A search is made among 10 crystals that contain tellurium for a formation energy of −1.241 eV/atom, within 0.040 eV/atom. One candidate at a time is calculated, with LAK in VASP.

The candidates, with their known mean atomic mass:

```
candidate  structure  mean atomic mass (u)
Mg2TeS            Cm                 52.07
Mg6Te5Se        C2/m                 71.90
Pb4TeSe2S     I4/mmm                143.30
Bi4TeSO4        Cmmm                105.96
Mn2TeSe         P3m1                 79.11
ZrTe       NiAs type                109.41
Ba2WTeO8         I-4                 59.51
YTe        rock salt                108.25
GaAuTe2        I-42d                130.47
CrTe       NiAs type                 89.80
```

Earlier results for crystals that contain tellurium show that those with a higher mean atomic mass mostly have a higher formation energy. This was used to guide the choice.

Bi4TeSO4 is calculated first. Its formation energy comes out as −1.006 eV/atom. Above target, so the next candidate has a lower mean atomic mass: CrTe at 89.80 u, giving −0.293 eV/atom. The result for CrTe moved away from the target, against the rule of thumb. So the mean atomic mass is not all that counts. The search continues. Since the last value exceeds the target, a candidate with a lower mean atomic mass is chosen. Mg2TeS (52.07 u) gives −1.268 eV/atom. This crystal meets the target. The search was completed in three runs.